Which of 9 crystals that contain aluminium has a volume per atom of 22.773 Å³, within 0.600 Å³? We calculate the volume per atom one candidate at a time with PBE in VASP. The mean atomic mass of each candidate is already known and listed below:

| candidate | structure | mean atomic mass (u) |
|---|---|---|
| AlGa4As5 | I-4 | 68 |
| MnAl3O6 | R3 | 23 |
| AlB4N5 | R3m | 14 |
| Al3GaIn4N8 | Pm | 45 |
| ScAlIn2N4 | Pmmm | 45 |
| LaZn2Al2 | P-3m1 | 65 |
| ScAlAs2 | P3m1 | 55 |
| Al3InP4 | Cm | 40 |
| Al3Co3Si4 | Im-3m | 37 |

We choose candidates with one rule in mind: in earlier results for crystals that contain aluminium, those with a higher mean atomic mass mostly had a larger volume per atom. For Al3GaIn4N8, the first crystal calculated, the volume per atom is 13.353 Å³. Because the result is too low, AlGa4As5 is calculated next. Its mean atomic mass of 68 u is higher, and it yields 23.700 Å³. From the last two results, a linear estimate places the target at a mean atomic mass of about 66 u. Among the candidates left, LaZn2Al2 with 65 u is nearest. It gives 22.885 Å³. This crystal meets the target, and the search ends after three runs.